## AlGaCu2S4 (I-4) and biaxial strain in the (001) plane: a step-by-step search for a wanted density

Here we search for the biaxial strain in the (001) plane that brings the density of AlGaCu2S4 (I-4) to 4.054 g/cm³, to within 0.005 g/cm³. Each trial is a calculation with PET-OMAD-S in UPET. Only -3, -2, -1 and 0 % are available as settings for the runs, and any answer must be chosen from among them.

To get started, we calculate at 0 % and obtain 4.025 g/cm³. With a value that is too low, we can use what physics tells us to pick the next setting. In this case stretching a crystal usually lowers its density, which points toward -2 %, and that setting gives 4.086 g/cm³. Using a straight line through the last two points, we estimate that the target lies at about -1.0 %. The run at -1 %, the nearest available setting, yields 4.054 g/cm³. The result lies within the tolerance, which means the search is finished. Reaching 4.054 g/cm³ took three runs.